We search 11 crystals of three elements for a maximum lasting d-shell moment of 1.034 μB, allowing a deviation of 0.100 μB. The calculations, one candidate at a time, use PBEsol+DMFT in w2dynamics 1.1.5 on the bands of Quantum ESPRESSO 7.5. The structures entering these calculations come from an earlier relaxation with r2SCAN. DMFT describes the paramagnet at 600 K.

Earlier calculations already give the maximum instantaneous d-shell moment for each candidate, as listed in the following table.

| candidate | max. instantaneous moment of a d shell (μB) |
|---|---|
| Fe4Ni4Ir (I4/mmm) | 2.571 |
| TiFeO3 (R3c) | 3.838 |
| MnPbO2 (Cmcm) | 3.778 |
| Ba2MoO4 (I4/mmm) | 1.913 |
| Ni2BC (Amm2) | 1.050 |
| MnNi6Sn (P4/mmm) | 3.652 |
| Co3Ni3Ir (R3m) | 1.687 |
| VIn3O6 (R3) | 2.142 |
| CuPtO2 (R-3m) | 0.954 |
| Zr6NiGe2 (P-62m) | 1.073 |
| TaNbAs2 (Imm2) | 1.727 |

For crystals of three elements, earlier results suggest that a larger maximum instantaneous d-shell moment mostly goes with a larger maximum lasting d-shell moment. This trend helps us decide which candidate to try next. As a first candidate we take MnPbO2, which gives 3.648 μB. The result lies above the target. Following the rule of thumb, we pick a crystal whose maximum instantaneous d-shell moment is smaller, namely Ba2MoO4 (1.913 μB), and obtain 1.017 μB. This crystal is therefore the one we were looking for, and the search ends here.